For BaTiO3 (Amm2), the strain along [010] under uniaxial stress that gives a minimum direct gap of 3.09 eV, within 0.02 eV, is sought here with PBE in GPAW. The accessible settings are limited to -1.5, 0, +1.5 and +3 %, and no intermediate values can be run.

Starting at 0 %, the result is 2.85 eV.

Since the value is too low and a single run gives no direction, a second run follows at −1.5 %, giving 2.66 eV.

A straight line through the last two runs reaches the target at about +1.9 %. The nearest available setting is +1.5 %, which gives 3.02 eV.

A run further on, at +3 %, follows because the last step went the right way but stopped short. It gives 3.10 eV.

This meets the target of 3.09 eV within the tolerance, and no further runs are needed after four runs.

An interpolation between the runs places exactly 3.09 eV at about +2.81 %.